Finding a crystal with a chosen transverse speed of sound among crystals that contain indium

Here we search 12 crystals that contain indium for a transverse speed of sound of 3.71 km/s within 0.06 km/s. We run MACE-MPA-0 calculations in MACE, one candidate after the other.

The following table gives the volume per atom for each candidate, as obtained in earlier calculations.

```
candidate,structure,volume per atom (Å³)
Ga3In2As5,C2,26.08
Ga2In5As7,R3m,28.11
YAlGaInO6,R3,11.12
In4SbAsP2,I-42m,29.51
LaInAu,P-62m,26.02
AlInSbN,P3m1,22.25
AlInSO2,P1,16.64
KInP2O7,C2,16.82
Ba10Al10InSn,Pmm2,32.68
Ga4InN5,R-3m,10.34
Nb6InCd,Pm-3,18.76
ZnIn4CdS8,F-43m,22.85
```

For crystals that contain indium, earlier results give a useful rule: the volume per atom and the transverse speed of sound mostly move in opposite directions, so a larger volume per atom points to a lower transverse speed of sound. We let this guide the search.

We start with Ga3In2As5. Its transverse speed of sound is 2.21 km/s. To bring the result up, we pick a crystal with a smaller volume per atom, namely Ga4InN5 at 10.34 Å³. The calculation gives 3.70 km/s. This result agrees with 3.71 km/s within the tolerance, and the search ends with this crystal after two runs.